Which of 12 crystals of space group R3m has a mean nearest-neighbour distance of 2.0054 Å, within 0.0200 Å? This is answered by calculating the mean nearest-neighbour distance of one candidate at a time, with SevenNet-l3i5 in SevenNet. The following table shows the mean atomic mass of all candidates, known in advance.

| candidate | mean atomic mass (u) |
|---|---|
| AlGaSbP | 62.36 |
| Mg2ZnGeO4 | 31.33 |
| Hf2Nb2CrC5 | 65.48 |
| MgZn3O4 | 35.56 |
| Zn5Se2S3 | 58.10 |
| Zn5Hg2TeS6 | 74.86 |
| Co4Ni2Rh | 65.15 |
| GaInP2 | 61.62 |
| NaCNO | 16.25 |
| Si4SnC5 | 29.11 |
| CuScO2 | 35.12 |
| GaAlSb2 | 85.06 |

Within crystals of space group R3m, previous results show a link between the two properties: a higher mean atomic mass mostly means a larger mean nearest-neighbour distance. The next candidate is chosen with this in mind.

For the first candidate, Co4Ni2Rh, the calculation gives 2.4712 Å.

That is above the target. The next candidate therefore has a lower mean atomic mass: CuScO2, at 35.12 u, which gives 1.9980 Å.

CuScO2 gives 1.9980 Å, which meets the target of 2.0054 Å. In all, two runs were made.